# Setting the uniaxial stress of Si2Ge3SnN8 (Pm) by strain along [100] under uniaxial stress

Target: a uniaxial stress of −2.22 GPa, within 0.20 GPa, for Si2Ge3SnN8 (Pm). Setting varied: strain along [100] under uniaxial stress. Method: MACE-MPA-0 in MACE. The accessible settings are limited to -1.5, -0.75, +0.75 and +1.5 %.

At −0.75 %, the first run yields −1.03 GPa. The current value is too high, and more stretching needs more tensile stress. This points to −1.5 % as the next setting. It gives −2.09 GPa. The value falls within the tolerance, and no further runs are needed.